# Screening crystals of space group I4_1/amd for a given formation energy

Which of 12 crystals of space group I4_1/amd has a formation energy of -1.7308 eV/atom, within 0.1000 eV/atom? We calculate the formation energy for one candidate at a time with r2SCAN in the unnamed code. Each candidate's mean nearest-neighbour distance has been calculated before, and the values are gathered here.

```
candidate	mean nearest-neighbour distance (Å)
TiTaN2	2.14
HfGeO4	1.80
HfSnO4	1.96
TiNbN2	2.13
ZrTaC2	2.26
HfCuN2	2.13
SrAg2O2	2.16
HfO2	2.06
HfSiO4	1.71
CaHfN2	2.22
NbO2	2.01
TiB2	1.94
```

Earlier work on crystals of space group I4_1/amd suggests a helpful rule for them: where the mean nearest-neighbour distance is larger, the formation energy is mostly higher as well. This guides the choice.

Our first calculation, for HfO2, yields -3.7685 eV/atom.

That is too low, so we turn to a crystal with a larger mean nearest-neighbour distance: ZrTaC2, whose mean nearest-neighbour distance is 2.26 Å. It gives -0.9255 eV/atom.

A linear estimate through the two most recent results gives a mean nearest-neighbour distance of about 2.20 Å. Of the candidates still available, CaHfN2 lies nearest at 2.22 Å, and its result is -1.7046 eV/atom.

That settles it: this is the crystal the search set out to find.